We seek the share of Se replaced by P at which the lattice parameter a of LaSe (rock salt) equals 6.0073 Å to within 0.0010 Å. The calculations use PET-OMAD-S as implemented in UPET 0.3.1. Runs are limited to 0, 25, 50, 75 and 100 %, and no intermediate settings are available.

We begin at 0 %, which gives 6.0201 Å.

A value that is too high at the outermost setting leaves only one direction for the search. The next run therefore used 25 %, and the value obtained was 6.0148 Å.

Drawing a straight line through the two most recent points gives about 60 % for the target. The closest setting we can use is 50 %, and it yields 6.0097 Å.

Moving further in the same direction, to 75 %, is the next step, since the last one was right but insufficient. It gives 6.0032 Å.

The settings 50 % and 75 % are neighbours, and their results bracket the target of 6.0073 Å. Neither result is within the tolerance, so no setting satisfies the search. The best available is 50 %, which gives 6.0097 Å, while a linear estimate places the target at about 59 %.